This section finds the biaxial strain in the (001) plane at which FeNiSi2 (P2_1) has a volume per atom of 10.941 Å³, within 0.030 Å³. The runs use PBE in GPAW. Runs are available only at -4.5, -3, -1.5 and 0 %.

At 0 %, the first run gives 11.197 Å³. So far the value is too high. It is known that stretching a crystal usually gives it more volume. The search therefore moves to −1.5 %, which gives 11.006 Å³.

This is closer, but still short of the target. The next run goes on to −3 %. It gives 10.833 Å³. The best available setting is −1.5 %, with 11.006 Å³. It is not within the tolerance of the target, 10.941 Å³. The target falls between the results of the neighbouring settings −3 % and −1.5 %. Interpolating linearly between them gives about −2.1 %.